## A search of crystals that contain scandium for a specified minimum direct gap

Which of 8 crystals that contain scandium has a minimum direct gap of 0.715 eV, within 0.080 eV? We calculated the minimum direct gap with LDA in CP2K, one candidate at a time. The following table gives the mean nearest-neighbour distance of the candidates, taken from earlier calculations.

```
candidate,structure,mean nearest-neighbour distance (Å)
ScAlIn2O6,P-6m2,1.9852
YScN2,P-4m2,2.1313
ScGaIn2N4,Cm,2.0259
ScSbTe3,R3m,2.8984
ScAlBi2O6,P-6m2,2.0300
Y2ScAlO6,P-6m2,1.9872
ScSbTe2Se,R3m,2.8386
Sc4GaN5,R-3m,2.1869
```

The choice of candidates was guided by earlier results for crystals that contain scandium, in which a larger mean nearest-neighbour distance mostly goes with a smaller minimum direct gap.

The calculation for Sc4GaN5, taken first, gives 1.209 eV. To lower the result, we selected a crystal with a larger mean nearest-neighbour distance: ScSbTe2Se, at 2.8386 Å. Its calculation yields 0.895 eV. As the result exceeds the target, we turned to a crystal with a larger mean nearest-neighbour distance, namely ScSbTe3 (2.8984 Å), which yields 0.600 eV. The search concluded without a match. On the basis of the results obtained and the rule that guided the selection, the desired crystal should have a mean nearest-neighbour distance between 2.8386 Å and 2.8984 Å, but none of the untried candidates falls within this interval. The closest result was that of ScSbTe3, at 0.600 eV.